So here's the problem: of 10 crystals of three elements, which one has an effective electron mass of 0.254 mₑ, to within 0.040 mₑ? We'll compute the effective electron mass one candidate at a time, with PBE in GPAW. Just so it's clear, the relaxation of the structures was done earlier, with PBEsol.

Earlier calculations give us the minimum direct gap for each candidate. They are collected here:

| candidate | minimum direct gap (eV) |
|---|---|
| Cd4HgTe5 (Imm2) | 0.4 |
| CsSrF3 (cubic perovskite) | 6.5 |
| InCuO2 (R-3m) | 0.8 |
| Si3SnO8 (P-4) | 4.0 |
| SnTeO4 (Pnma) | 1.6 |
| GaInN2 (P-4m2) | 0.4 |
| CeSO (half-Heusler) | 1.3 |
| NaBiTe2 (R3m) | 1.2 |
| ZrSi3C4 (P3m1) | 0.5 |
| ZrZnBr6 (R-3) | 2.1 |

For crystals of three elements, the minimum direct gap and the effective electron mass have mostly risen together in earlier results: a larger minimum direct gap, a larger effective electron mass. That tells us where to look next.

So we try GaInN2 first, and the effective electron mass is 0.059 mₑ. The value is below the target, so we move to NaBiTe2, with its larger minimum direct gap of 1.2 eV. It gives 0.374 mₑ. A linear estimate from the last two results points to a minimum direct gap of roughly 0.9 eV. So we take InCuO2, whose minimum direct gap is 0.8 eV, and get 0.498 mₑ. Against what the rule of thumb suggests, InCuO2 takes us further from the target, which shows the minimum direct gap isn't the whole story. Since that's too high, we look for a smaller minimum direct gap. For ZrSi3C4 the minimum direct gap is 0.5 eV, and the result is 0.243 mₑ. So this crystal is the match, and the search ends after four runs.